The task is to find, among 9 crystals that contain barium, a crystal whose effective hole mass is 1.38 mₑ, allowing a deviation of 0.02 mₑ. We calculate the candidates one after another with LAK in VASP. All structures had been relaxed beforehand, using PBEsol. For each candidate, the band gap is known from earlier calculations and is shown below.

| candidate | structure | band gap (eV) |
|---|---|---|
| BaSr2Hf3O9 | P-3m1 | 4.530 |
| Ba2Ag2TeC | P-6m2 | 0.368 |
| BaPCl | Cc | 1.170 |
| BaHfTiSnO6 | F-43m | 2.829 |
| BaSrZrTiO6 | Pmm2 | 2.974 |
| BaZrPb2O7 | Imma | 1.008 |
| BaCl2 | P-62m | 5.152 |
| BaLi4Se2I2 | P4/mmm | 1.784 |
| BaCaBr2F2 | R3m | 5.254 |

To choose among the candidates, we can draw on earlier results for crystals that contain barium. In these, crystals with a larger band gap mostly have a larger effective hole mass. A first calculation is made for BaZrPb2O7. The result is 1.00 mₑ. The result lies below the target. We therefore turn to BaSrZrTiO6, which has a larger band gap of 2.974 eV, and obtain 1.39 mₑ. This is the crystal we were looking for, and the search ends here after two runs.